The target is a band gap of 0.349 eV, within 0.070 eV, among 13 crystals that contain indium. The band gap is obtained for one candidate at a time from PBE calculations in GPAW 26.7.0 with local orbitals. Prior to these calculations, all structures were relaxed with PBEsol.

The table below lists the candidates together with their mean atomic masses, which are already known.

```
candidate,structure,mean atomic mass (u)
InMo4Se8,F-43m,87
AlInBiP,Pmm2,95
In2O3,R-3m,56
Al3Ga4InAs8,R3m,67
AlGa2InSbAs3,Pmm2,78
GaInSb2,P-4m2,107
InPdSn2,P-3m1,115
ScAlIn2N4,P2/m,45
ScAl2InO6,R3,31
ScInN2,C2/m,47
GaInTe3,R32,113
GaInSbP,I2_12_12_1,84
AlGaIn2O6,P-6m2,42
```

For crystals that contain indium, earlier results indicate that the band gap is mostly smaller where the mean atomic mass is higher. The choice of the next candidate follows this. The search begins with AlGaIn2O6, which gives 1.782 eV. The result lies above the target. Moving to a higher mean atomic mass, the next candidate is GaInSbP, at 84 u, and it gives 0.367 eV. The search is complete, since this crystal meets the target, 0.349 eV.